# GaInO3 (C2/m): finding the pressure that gives a wanted lattice parameter b

At what pressure does the lattice parameter b of GaInO3 (C2/m) reach 3.114 Å, within 0.005 Å? Calculations with MACE-MPA-0 in MACE 0.3.16 were used to find out. Calculations are available only at the following settings: 0, 4, 8 and 16 GPa.

The first run, at 0 GPa, gives 3.175 Å. The value so far is too high. Since pressure usually shortens the lattice parameters, the next setting to try is 4 GPa, which gives 3.143 Å. From the last two runs, a linear estimate places the target at about 7.6 GPa. At 8 GPa, the closest available setting, the result is 3.115 Å. That is close enough to the target of 3.114 Å, and the search ends.